# Exercise: tuning the volume per atom of Fe2Co3Ni3 (P4mm) through the biaxial strain in the (110) plane

Our target is a volume per atom of 11.926 Å³ for Fe2Co3Ni3 (P4mm), with a tolerance of 0.040 Å³. The quantity to vary is the biaxial strain in the (110) plane. Calculations are done with EAM in LAMMPS 22 Jul 2025. The allowed settings are 0, +1.5, +3 and +4.5 %, and no others.

At 0 %, the calculation gives 11.177 Å³.

Physics helps here: stretching a crystal usually gives it more volume. The current value is too low. So we move to +3 %. Its result is 11.642 Å³.

A linear estimate from the last two runs gives about +4.8 %. The nearest setting we can use is +4.5 %. There the value is 11.902 Å³.

The tolerance is met. The search took three runs.